Target: a Young's modulus of 36.3 GPa, within 9.0 GPa. Candidates: 14 crystals that contain barium. Method: PBE in SIESTA, one candidate per run.

The table lists the formation energy of each candidate, taken from earlier calculations.

| candidate | structure | formation energy (eV/atom) |
|---|---|---|
| BaHgO2 | R-3m | −1.7087 |
| BaSrHf2O6 | Fm-3m | −3.4623 |
| BaS | rock salt | −2.3124 |
| BaPdO2 | P4/mmm | −1.6450 |
| BaInAs | P3m1 | −0.7998 |
| Ba4Sr | I4/m | −0.0118 |
| Ba2ScNbO6 | Fm-3m | −3.2309 |
| BaSnS2 | R-3m | −1.3324 |
| BaLi5 | P6/mmm | −0.0074 |
| BaCd3S4 | Pm-3m | −0.8415 |
| Ba4SeS3 | Pm-3m | −2.2826 |
| Ba2NbAlO6 | Fm-3m | −3.0258 |
| Ba4Se3S | Pm-3m | −2.2672 |
| Ba2TaSnO6 | Fm-3m | −2.6133 |

Among crystals that contain barium, those with a higher formation energy mostly have a lower Young's modulus, according to earlier results. The search uses this trend.

We start with Ba2ScNbO6. It gives 226.9 GPa. This is too high, so a crystal with a higher formation energy is next: BaInAs, with −0.7998 eV/atom. It gives 45.0 GPa. The tolerance is met. The search is complete after two runs.